Finding a crystal with a set formation energy among crystals of space group P2_1/c

Of 14 crystals of space group P2_1/c, we looked for one with a formation energy of -1.11 eV/atom to within 0.10 eV/atom, calculating the formation energy with r2SCAN in VASP for one candidate at a time.

The table below lists the volume per atom of each candidate from earlier calculations.

| candidate | volume per atom (Å³) |
|---|---|
| CdP2 | 23.47 |
| MgAs4 | 23.40 |
| Ca2MgWO6 | 11.61 |
| Ca3WO6 | 12.96 |
| Ag2Te | 23.05 |
| TiSe2 | 21.04 |
| HfO2 | 11.38 |
| Ge2O3 | 10.95 |
| ZnP2 | 19.57 |
| TiSiO4 | 9.06 |
| TaNO | 10.72 |
| NaBO2 | 12.68 |
| HgP2 | 23.21 |
| RbAuCl4 | 30.38 |

We relied on a trend seen earlier for crystals of space group P2_1/c, where those with a larger volume per atom mostly also had a higher formation energy. We started with Ca2MgWO6, which gave -3.04 eV/atom. Too low: the next choice was TiSe2, whose volume per atom was larger at 21.04 Å³. The result was -1.11 eV/atom. This was the crystal the search had been looking for, found after two runs.